The task is to pick, from 10 crystals of two elements, a crystal whose minimum direct gap is 1.95 eV, within 0.20 eV. The minimum direct gap is computed with LAK in VASP 6.6.1, one candidate after another. As a guide, the mean atomic mass of all candidates is listed here.

```
candidate    structure  mean atomic mass (u)
InAs       zinc blende                  94.9
TiO2            P3_221                  26.6
NaCl         rock salt                  29.2
SiO2            P6_222                  20.0
AlAs          wurtzite                  51.0
SnS2             Fd-3m                  60.9
NaBr         rock salt                  51.4
TeO2          P4_12_12                  53.2
MgO          rock salt                  20.2
RbCl         rock salt                  60.5
```

To choose the next candidate, it helps that for crystals of two elements a higher mean atomic mass has mostly gone with a smaller minimum direct gap in earlier results. I started with MgO, whose minimum direct gap comes out as 5.95 eV. This is too high. Going to a higher mean atomic mass leads to SnS2, at 60.9 u, which gives 1.90 eV. This crystal matches the target within tolerance, which ends the search.